At which biaxial strain in the (010) plane does TiO2 (Pbcn) have a density of 4.40 g/cm³? Tolerance 0.01 g/cm³. Runs use PET-MAD-S 1.6+D3(BJ) in UPET 0.3.1. The available settings are -1, -0.5, 0, +0.5 and +1 %. Nothing in between can be run.

Started at 0 %. Result: 4.36 g/cm³.

The result is too low. From physics, stretching a crystal usually lowers its density. So the search goes to -0.5 %. It gives 4.38 g/cm³.

A line through the last two points hits the target near -1.00 %. Closest option is -1 %. Got 4.41 g/cm³.

The result is within the tolerance. The search is finished after three runs.

All runs so far, in the order they were made:

```
strain (%)  density (g/cm³)
0                      4.36
-0.5                   4.38
-1                     4.41
```